Matching a desired volume per atom within crystals of two elements

To find which of 10 crystals of two elements has a volume per atom of 11.25 Å³ within 0.30 Å³, calculations with PBEsol+D4 in VASP 6.6.1 were carried out candidate by candidate. Known values of mean atomic mass for the candidates are given in the table.

\begin{tabular}{lr}
\hline
candidate & mean atomic mass (u) \\
\hline
Co2Pd (CdI2 type) & 74.76 \\
GaN (rock salt) & 41.87 \\
AlNi (CsCl type) & 42.84 \\
ZrC (rock salt) & 51.62 \\
GaSb (zinc blende) & 95.74 \\
Ta4O (P4/mmm) & 147.96 \\
TaN (NiAs type) & 97.48 \\
MoS2 (P6\_3/mmc) & 53.36 \\
ZnO (Cmmm) & 40.69 \\
Ni2Si (Pnma) & 48.49 \\
\hline
\end{tabular}

In the search, use was made of the tendency, seen in earlier results for crystals of two elements, of a higher mean atomic mass to go mostly with a larger volume per atom.

First, ZrC was calculated, yielding a volume per atom of 12.63 Å³. The target having been exceeded, AlNi was chosen for its lower mean atomic mass of 42.84 u. Its calculation gave 11.51 Å³. The result matches the target of 11.25 Å³, and the search among the crystals was ended.